# Which pressure gives ZnCd2S3 (Imm2) the wanted density

At which pressure does ZnCd2S3 (Imm2) have a density of 4.579 g/cm³, within 0.020 g/cm³? The calculations below, done with PBE in the unnamed plane-wave code, answer this. The setup allows runs at 0, 1.5, 3 and 6 GPa and at no other settings.

I started at 0 GPa, which gives 4.473 g/cm³. The value so far is too low. Since pressure raises the density, the next run was 3 GPa, which gave 4.686 g/cm³.

Drawing a straight line through the last two results puts the target near 1.5 GPa. I ran the nearest setting, 1.5 GPa, and got 4.584 g/cm³. That is close enough to 4.579 g/cm³, so no further runs are needed.

The table lists every run from the steps above, in order.

```
pressure (GPa),density (g/cm³)
0,4.473
3,4.686
1.5,4.584
```